### Mg2SiO4 (P-3m1): band gap against strain along [0001] under uniaxial stress

For Mg2SiO4 (P-3m1), the band gap should be 4.74 eV, within 0.01 eV. Which strain along [0001] under uniaxial stress gives this? PBEsol calculations in the unnamed code are used to find out. The available settings are -1, 0, +1 and +2 %, and no others.

First run: 0 %. Result: 4.68 eV.

This is too low. One run does not show which way to go. So a second run is made at -1 %. It gives 4.74 eV.

This meets the target 4.74 eV. No further runs are needed.